One candidate at a time, the density of 9 crystals of three elements is calculated with EAM in LAMMPS 22 Jul 2025 until one comes to 19.7 g/cm³ within 0.3 g/cm³. Listed below is the mean atomic mass of each candidate, known beforehand.

```
candidate  structure  mean atomic mass (u)
CoAgAu2         C2/m                   140
FePd3Pt4       P-4m2                   144
CoNiCu2         P2/m                    61
TaCo2W2       I4/mmm                   133
Co3Ni2Pd5       P3m1                    83
Co5Ni2Pt3       P3m1                   100
TiNi2Pt      Heusler                    90
Co2NiPt12       I4/m                   168
Fe2Co3Ag3       Pmmm                    77
```

Among crystals of three elements, a higher mean atomic mass has mostly gone with a higher density in earlier results. The choice follows this.

1. First comes Co3Ni2Pd5. Its density is 10.4 g/cm³.
2. As the value is below the target, Co2NiPt12 is chosen next for its higher mean atomic mass of 168 u. It yields 19.7 g/cm³.

The result is close enough to the target, and the search among crystals stops here.